For ScGe2SbTe5 (P3m1), the biaxial strain in the (0001) plane was varied to bring the mean nearest-neighbour distance to 2.9121 Å, within 0.0020 Å. Each run was an LDA calculation in SIESTA. We were able to run the calculations at 0, +1, +2 and +3 % and at no other settings.

A first run was made at +2 %. It gave 2.9213 Å. At this point the value was too high. From physics, stretching a crystal usually moves its atoms apart. Following this, +1 % was run next and gave 2.9110 Å. This was within the tolerance of the target, so the search ended. Interpolating between the runs, exactly 2.9121 Å would have been reached at about +1.11 %.